At which biaxial strain in the (010) plane does the density of NiSi (Pnma) reach 6.286 g/cm³, within 0.006 g/cm³? This is answered with LDA calculations in CP2K. The available settings are -2.4, -1.6, -0.8 and 0 %. Runs at other values are not possible.

Starting at −0.8 %, the value comes out as 6.327 g/cm³. So far the result is too high. From physics we know that stretching a crystal usually lowers its density. Following that, the next run is at 0 %, which gives 6.288 g/cm³. This is within the tolerance, so the search stops here.